### Screening crystals that contain rubidium by mean nearest-neighbour distance

We search 12 crystals that contain rubidium for a mean nearest-neighbour distance of 2.922 Å, within 0.040 Å. Candidates are calculated one by one with PBE in VASP. As a guide, here is the known mean atomic mass of every candidate.

| candidate | structure | mean atomic mass (u) |
|---|---|---|
| RbPbI3 | cubic perovskite | 135 |
| Rb2GeF6 | Fm-3m | 40 |
| RbTaO3 | R3m | 63 |
| RbLaIrO4 | I4mm | 69 |
| Rb4Si2GeCS2 | Cm | 55 |
| Rb2ZrWCl6 | P-3m1 | 66 |
| Rb2TiF6 | P-3m1 | 37 |
| Rb2CdSnBr6 | P4/mmm | 88 |
| Rb2SiF6 | Fm-3m | 35 |
| Rb2CaZnBr6 | Fm-3m | 76 |
| RbFeNiAs2 | I-4m2 | 70 |
| RbGaSiO4 | P6_3 | 35 |

Earlier results for crystals that contain rubidium link the two properties: a higher mean atomic mass usually means a larger mean nearest-neighbour distance. We use this to choose. The first calculation, for Rb2SiF6, gives a mean nearest-neighbour distance of 2.023 Å. The result falls short of the target, so a higher mean atomic mass is needed. Rb2CdSnBr6 has 88 u and gives 3.030 Å. Assuming a straight line through the last two results, the target lies at a mean atomic mass of about 82 u. We pick Rb2CaZnBr6, whose mean atomic mass of 76 u is closest, and get 2.919 Å. The target was 2.922 Å, and this crystal meets it. We stop after three runs.